The task is to find the biaxial strain in the (001) plane at which WMoO6 (P4cc) has a band gap of 2.54 eV, to within 0.01 eV. Calculations with HSE06@PBE, run in GPAW, are used for this. The structures used here come from an earlier relaxation with PBEsol. For this question, the available settings are -1, -0.5, 0, +0.5 and +1 % only.

Starting at 0 %, the calculation gives 2.46 eV. The value is below the target. Since a single point gives no direction, a second run follows at −1 %. It gives 2.54 eV. Since this value is within the tolerance, no further run is needed. In total, the search took two runs.